Biaxial strain in the (0001) plane as a control on the mean nearest-neighbour distance of AlCu6Ir (R-3m)

The aim here is to find the biaxial strain in the (0001) plane at which AlCu6Ir (R-3m) attains a mean nearest-neighbour distance of 2.468 Å, to within 0.004 Å. The mean nearest-neighbour distance is computed with MACE-MPA-0 in MACE. Calculations are available only at the following settings: -3, -2, -1 and 0 %.

Starting at 0 %, the result is 2.513 Å. The current value is too high, and the physics offers a clear guide here: stretching a crystal usually moves its atoms apart. Following this, the search turns to -2 %, where the value is 2.476 Å.

The value approached the target but did not reach it. Moving on to -3 %, the result is 2.456 Å. It is not possible to reach 2.468 Å within the tolerance with the available settings. The two neighbouring settings -3 % and -2 % give results on either side of it, the closer being -2 % at 2.476 Å. Taking a straight line between them, the target would correspond to about -2.4 %.